To establish the share of In replaced by Ga that gives InP (zinc blende) a band gap of 1.450 eV, within 0.050 eV, a series of LDA calculations is run in Elk. The crystal structures had been relaxed with PBEsol beforehand. Calculations are available only at 0, 25, 50, 75 and 100 %.

Initially, a run is made at 75 %. It returns 1.062 eV. This is below the target. As a single run does not show which direction to take, a second run is made at 25 %. It gives 0.647 eV. The previous step proved to be in the wrong direction. The next run is placed on the other side, at 100 %, and returns 1.428 eV. The result meets the target of 1.450 eV within the tolerance, so the search stops after three runs.

The table below summarises every run described above, in the sequence in which it was performed.

```
share replaced (%),band gap (eV)
75,1.062
25,0.647
100,1.428
```